Our question concerns Au (fcc): what pressure brings its mean nearest-neighbour distance to 2.8685 Å, give or take 0.0030 Å? To find out, we run r2SCAN calculations in GPAW 26.7.0. For this task, the runs have been set up at 0, 3, 6 and 12 GPa and at no other settings.

At 0 GPa, where we start, the calculation gives 2.9314 Å. Our current result is too high, and we know that pressure usually brings the atoms closer together. This tells us which side of the range to search, and the next run, with 6 GPa, gives 2.8974 Å. A linear estimate from the last two runs puts the target at roughly 11.1 GPa. The nearest setting available is 12 GPa, which gives 2.8695 Å. This meets the target of 2.8685 Å within the tolerance, and the search is complete.

The runs discussed so far are summarised below, in the sequence in which they were performed.

```
pressure (GPa)  mean nearest-neighbour distance (Å)
0                                            2.9314
6                                            2.8974
12                                           2.8695
```